The task is to find, among 12 crystals that contain aluminium, one with a band gap of 1.50 eV, give or take 0.20 eV. Each candidate is calculated in turn with mBJ in VASP 6.6.1. These calculations start from structures relaxed with PBE. For every candidate, the mean atomic mass is already known:

```
candidate	mean atomic mass (u)
YAl2N3 (Immm)	31
AlGaIn2N4 (Pmm2)	48
ScAlO3 (R3)	24
ScAl2InN4 (Pm)	34
AlGaCu2O4 (C2/m)	36
VAlAg4O6 (F222)	50
AlN (P6_3/mmc)	20
YAlGaN3 (P3m1)	38
AlGa2P3 (Imm2)	43
AlFe2BiO6 (R3)	44
Al2O3 (C2/m)	20
Al2Ga3As3P2 (Imm2)	55
```

The choice of candidates draws on a trend seen in crystals that contain aluminium. There, a higher mean atomic mass mostly goes with a smaller band gap.

The first candidate is ScAl2InN4. Its band gap comes out at 3.10 eV.

The result is too high. The next pick is AlFe2BiO6, with a higher mean atomic mass of 44 u. It returns 1.82 eV.

Following a straight line through the last two points leads to a mean atomic mass of about 46 u. Among the remaining crystals, AlGaIn2N4 is closest, at 48 u. It yields 1.55 eV.

That result is close enough to the target of 1.50 eV. The search ends with this crystal.